Calculations with PBEsol, performed with VASP, are used to establish at which shear strain between [1-100] and [11-20] the minimum direct gap of SnC (P6_3mc) comes to 0.77 eV within 0.01 eV. The settings open to calculation are restricted to 0, +1.5, +3 and +4.5 %.

The first run, at 0 %, gives 0.82 eV.
A value that is too high was obtained in the first run, which used the end point of the range of settings. The remaining settings all lie on one side of it, and +1.5 % is taken next. It gives 0.77 eV.
With this result the target of 0.77 eV is reached within the tolerance, and the search is ended.